Using PBEsol in VASP, we search for the biaxial strain in the (0001) plane at which the band gap of AlInO3 (R32) equals 2.82 eV within 0.02 eV. Calculations can be run at -4.5, -3, -1.5 and 0 % and at no other settings.

Starting at 0 % gives 2.49 eV.
Since the first run, at an extreme setting, came out too low, settings on only one side are left. Next: -1.5 %, giving 2.69 eV.
A straight line through the last two results meets the target at about -2.5 %, so we run at the nearest available setting, -3 %, and get 2.82 eV.
The target, 2.82 eV, is met within tolerance. Search complete.